Using r2SCAN in GPAW 26.7.0, we searched for the pressure at which Al2PN (P3m1) has a mean nearest-neighbour distance of 2.0036 Å, within 0.0020 Å. Only 0, 2.5, 5 and 7.5 GPa are available as settings for the runs.

We started at 0 GPa. This gives 2.0259 Å. It is known that pressure usually brings the atoms closer together. The result so far was too high, so the next setting was 2.5 GPa. This gave 2.0148 Å. From a straight line through the last two results, the target lies at about 5.0 GPa. At 5 GPa, the closest setting, the value is 2.0046 Å. This meets the target within the tolerance. The search required three runs.